### Search for a target maximum zone-centre phonon frequency without LO shift among crystals that contain sulfur

The target was a maximum zone-centre phonon frequency without LO shift of 1152.85 cm⁻¹, within 20.00 cm⁻¹, and the candidates were 9 crystals that contain sulfur. I calculated them one at a time with PBEsol in the unnamed code.

For each candidate, the volume per atom from earlier calculations is shown in the table.

| candidate | structure | volume per atom (Å³) |
|---|---|---|
| AlAuS2 | P6_3/mmc | 19.1 |
| ZnCuAgSnS4 | I-4 | 20.8 |
| Zn3Be2SeS4 | R3m | 17.8 |
| LiAlS2 | P6_3/mmc | 19.2 |
| NaInS2 | I-42d | 26.2 |
| Li2SO4 | Fddd | 10.1 |
| SnPb3S4 | C2/m | 25.2 |
| Sn5PbS6 | C2/m | 24.0 |
| Zn4As2S | P3m1 | 22.6 |

Among crystals that contain sulfur, earlier results showed volume per atom and maximum zone-centre phonon frequency without LO shift mostly moving in opposite directions: a larger volume per atom usually meant a lower maximum zone-centre phonon frequency without LO shift. This guided the choice.

My first pick was AlAuS2, with a result of 501.98 cm⁻¹.

Since the value was too low, I went for Li2SO4, with a smaller volume per atom of 10.1 Å³. It came out at 1140.19 cm⁻¹.

That was within the tolerance of the target, so this crystal was the one I was looking for.